Finding the biaxial strain in the (010) plane that sets the band gap of HfTi3O8 (Cmmm)

Task: find the biaxial strain in the (010) plane at which HfTi3O8 (Cmmm) has a band gap of 1.69 eV, within 0.01 eV. The runs use PBE in VASP. Runs are possible only at 0, +1.5, +3 and +4.5 %.

At 0 %, the first run gives 1.93 eV. Run one used an end setting and came out too high. That leaves settings on one side only. Next is +1.5 %, which gives 1.86 eV. The last two runs give a straight line. It reaches the target at about +5.1 %. We run at +4.5 %, the nearest setting, and get 1.68 eV. This meets the target 1.69 eV. No further runs are needed.